## Screening crystals of space group C2/m for a crystal with a given band gap

This section identifies a crystal among 10 crystals of space group C2/m whose band gap equals 1.51 eV within 0.10 eV. Each candidate is calculated in turn with PBEsol in CP2K.

The following table collects the mean nearest-neighbour distance of each candidate as obtained in earlier calculations.

```
candidate   mean nearest-neighbour distance (Å)
LuScTi2O7                                 1.883
Hf2SiGeO8                                 1.878
Lu4HfSe4O4                                2.331
HfTa3O8                                   2.016
Sr2TiSnO6                                 2.082
Li2AlGaO4                                 1.984
WMo5                                      2.721
Mg2VO3                                    2.094
Sr4GeSnO8                                 2.104
VCr2Te4                                   2.724
```

The choice of candidates follows a trend seen in earlier results for crystals of space group C2/m. In these, a larger mean nearest-neighbour distance usually comes with a smaller band gap. For HfTa3O8, the first candidate, the calculation gives 0.00 eV. The result lies below the target, which points to Hf2SiGeO8 with its smaller mean nearest-neighbour distance of 1.878 Å. It yields 1.48 eV. With this result inside the tolerance, the search identifies this crystal and concludes after two runs.